Locating a desired band gap among crystals of space group P-6

I searched 8 crystals of space group P-6 for a band gap of 2.89 eV within 0.10 eV. The band gap of each candidate was computed individually with HSE06 in VASP 6.6.1. All structures had first been relaxed using r2SCAN. The search draws on the known mean atomic mass of each candidate, given in this table.

```
candidate	mean atomic mass (u)
HfWN2	97.6
Na3Ga2Tl3N6	64.7
ZrWN2	75.8
Zr3Si3N8	33.6
Si3Ge3N8	29.6
Na3Ga2In3N6	45.5
Na3Sc3Ga2N6	30.5
Hf3Si3N8	52.3
```

Among crystals of space group P-6, a higher mean atomic mass has mostly gone with a smaller band gap in earlier results. This guided the choice of candidates.

I began with ZrWN2, which gave 0.00 eV. This is too low, so I turned to a crystal with a lower mean atomic mass: Na3Ga2In3N6, whose mean atomic mass is 45.5 u. It gave 0.00 eV. As the result was below the target, the next candidate needed a lower mean atomic mass. Si3Ge3N8, with 29.6 u, gave 4.86 eV. I estimated the required mean atomic mass at about 36.0 u with a straight line through the last two points. Zr3Si3N8, at 33.6 u, was the closest match left and gave 3.27 eV. The search produced no crystal with the desired property. The closest value, 3.27 eV, was obtained for Zr3Si3N8. According to the computed results and the selection rule, a suitable crystal should have a mean atomic mass between 33.6 u and 45.5 u, but none of the candidates still untried has a mean atomic mass in that range.